Locating the wanted surface energy among films with (10-10) faces that contain tin

Among 12 films with (10-10) faces that contain tin, the workflow seeks one with a surface energy within 0.040 J/m² of 0.682 J/m², calculating the surface energy with PBEsol in VASP for one candidate at a time. From earlier calculations, the candidates have the following values of mean nearest-neighbour distance:

| candidate | crystal structure | film | mean nearest-neighbour distance (Å) |
|---|---|---|---|
| CoSn(10-10) | P6/mmm | 10.5 Å | 2.54 |
| AuSn(10-10) | NiAs type | 15.0 Å | 2.79 |
| SnPb2Te2Se(10-10) | P-3m1 | 15.4 Å | 2.99 |
| NaSnSb(10-10) | P6_3mc | 7.5 Å | 2.99 |
| CdAuSn2(10-10) | P-3m1 | 15.6 Å | 2.79 |
| CoCuSn2(10-10) | P-3m1 | 3.4 Å | 2.50 |
| Ni3Sn(10-10) | P6_3/mmc | 9.1 Å | 2.48 |
| PtSn(10-10) | NiAs type | 10.7 Å | 2.70 |
| Cu3AuSn4(10-10) | P-3m1 | 10.8 Å | 2.58 |
| AgAuPd2Sn2(10-10) | P-3m1 | 4.0 Å | 2.64 |
| CuAuSn2(10-10) | P-3m1 | 3.7 Å | 2.61 |
| Na2MgSn(10-10) | P6_3/mmc | 13.0 Å | 3.02 |

Within films with (10-10) faces that contain tin, candidates with a larger mean nearest-neighbour distance have mostly shown a lower surface energy in earlier results, which directs the selection.

1. Ni3Sn(10-10) comes first and gives 1.584 J/m².
2. This is too high, so the next candidate has a larger mean nearest-neighbour distance: NaSnSb(10-10), with 2.99 Å. It gives 0.537 J/m².
3. Since the value is too low, the next candidate is AuSn(10-10), whose mean nearest-neighbour distance is smaller (2.79 Å). Result: 0.691 J/m².

With this crystal the target 0.682 J/m² is met, and the search ends after three runs.